**Choosing from crystals that contain gold on the basis of formation energy**

Among 12 crystals that contain gold, one is sought whose formation energy lies within 0.0500 eV/atom of -0.9211 eV/atom. The formation energy is obtained candidate by candidate from SevenNet-0 calculations in SevenNet. The following table gives the known mean atomic mass of every candidate.

| candidate | structure | mean atomic mass (u) |
|---|---|---|
| Rb2CuAuO4 | Amm2 | 62 |
| Gd2AuAs4 | P-4m2 | 116 |
| Cu2AgAu | Pmm2 | 108 |
| AuIr | CsCl type | 195 |
| Ga4NiCu4Au | P4mm | 79 |
| LaAuO2 | R-3m | 92 |
| InAu3Bi2 | I4/mmm | 187 |
| Au4Ru | R-3m | 178 |
| CrFeAuPt | Pmm2 | 125 |
| In2NiCu2Au | P3m1 | 102 |
| MgAuPt4 | P-6 | 167 |
| Nb2Au3 | I4/mmm | 155 |

Among crystals that contain gold, a higher mean atomic mass has mostly gone with a higher formation energy in earlier results, and the choice is guided by this.

For Au4Ru, the first candidate, the formation energy comes out at 0.2231 eV/atom.

The value lies above the target, so Cu2AgAu, whose mean atomic mass of 108 u is lower, is calculated next, giving 0.0490 eV/atom.

The result exceeds the target. The next candidate is therefore Rb2CuAuO4, whose mean atomic mass is lower at 62 u, and it yields -0.9140 eV/atom.

The result falls within the tolerance of the target, so this is the crystal being sought.